The search covers 11 crystals that contain gallium. Target: a formation energy of -0.6856 eV/atom, within 0.0600 eV/atom. Each candidate is calculated in turn, with LDA in SIESTA.

Each candidate has a volume per atom from earlier calculations. These are listed below.

```json
[
  {"candidate": "Al2Ga2SbN3 (Cm)", "volume per atom (Å³)": 16.301},
  {"candidate": "GaSbS3 (C2/m)", "volume per atom (Å³)": 21.740},
  {"candidate": "Zn2Ga2Te5 (P-3m1)", "volume per atom (Å³)": 23.793},
  {"candidate": "Ga4In2As3P3 (Cm)", "volume per atom (Å³)": 22.845},
  {"candidate": "GaAs (zinc blende)", "volume per atom (Å³)": 22.396},
  {"candidate": "GaIn6Sb7 (R3)", "volume per atom (Å³)": 33.102},
  {"candidate": "YSc2Ga2N5 (R3m)", "volume per atom (Å³)": 10.852},
  {"candidate": "GaAs (NiAs type)", "volume per atom (Å³)": 18.754},
  {"candidate": "AlGaPbO4 (Cc)", "volume per atom (Å³)": 14.049},
  {"candidate": "Mg2GaNi3 (R-3m)", "volume per atom (Å³)": 13.039},
  {"candidate": "Ga3InSbAs3 (Cm)", "volume per atom (Å³)": 25.215}
]
```

Earlier results for crystals that contain gallium show a trend. Those with a larger volume per atom mostly have a higher formation energy. This guides the choice. First up: GaAs (NiAs type), with a calculated formation energy of -0.0289 eV/atom. The result is too high. Next is AlGaPbO4, with a smaller volume per atom (14.049 Å³). It gives -2.3236 eV/atom. Linear estimate for the volume per atom: about 17.408 Å³. Nearest remaining candidate: Al2Ga2SbN3, at 16.301 Å³. Result: -0.6662 eV/atom. This is the crystal sought. The search ends after three runs.